Searching among crystals that contain silicon for a target phonon-limited resistivity at 300 K

The question is which of 9 crystals that contain silicon reaches a phonon-limited resistivity at 300 K of 20.4 μΩ cm, to within 2.0 μΩ cm. Each candidate is calculated in turn using r2SCAN in the unnamed plane-wave code. The table below lists the Fermi velocity of every candidate, taken from earlier calculations.

```
candidate     structure  mean Fermi velocity (×10⁵ m/s)
Nb2SiC            P-6m2                           3.115
ZrHfSiB          P4/mmm                           7.181
W2SiC             P-6m2                           5.147
Pt2Si            I4/mmm                          11.172
Ni2SiGe            Pmm2                           6.120
PtRhSi     half-Heusler                           9.303
La2SiGe            Amm2                           3.120
TaNbSi             P3m1                           5.310
Ni2Si            I4/mmm                           6.066
```

For crystals that contain silicon, earlier results show that a higher Fermi velocity mostly goes with a lower phonon-limited resistivity at 300 K, and the choice of candidates followed this trend. For the first candidate, ZrHfSiB, the result is 12.0 μΩ cm. Because this is too low, we move to a lower Fermi velocity and calculate Ni2SiGe, whose Fermi velocity is 6.120 ×10⁵ m/s. This gives 10.3 μΩ cm. Against the rule of thumb, Ni2SiGe gives a result further from the target. The Fermi velocity alone therefore does not decide the outcome, and the search goes on. Since the value is too low, the next candidate is TaNbSi, with a lower Fermi velocity of 5.310 ×10⁵ m/s. Its result is 21.3 μΩ cm. The result matches the target of 20.4 μΩ cm within the tolerance, so this crystal is the one sought.